At what strain along [1-100] under uniaxial stress does the volume per atom of WMoSe2S2 (P-6m2) come to 19.13 Å³, within a tolerance of 0.02 Å³? Calculations with PET-MAD-S 1.6+D3(BJ) in UPET 0.3.1 are used to find out. Calculations for this entry are available only at -0.75, 0, +0.75 and +1.5 %.

At 0 %, the starting point, the calculation yields 19.16 Å³.

So far the result is too high. It is known that stretching a crystal usually gives it more volume, so −0.75 % is the natural next step, and it gives 19.08 Å³.

No available setting reaches the target of 19.13 Å³ within the tolerance. It falls between the results of the neighbours −0.75 % and 0 %, of which 0 %, with 19.16 Å³, is the closer. Joining the two results with a straight line puts the target at approximately −0.28 %.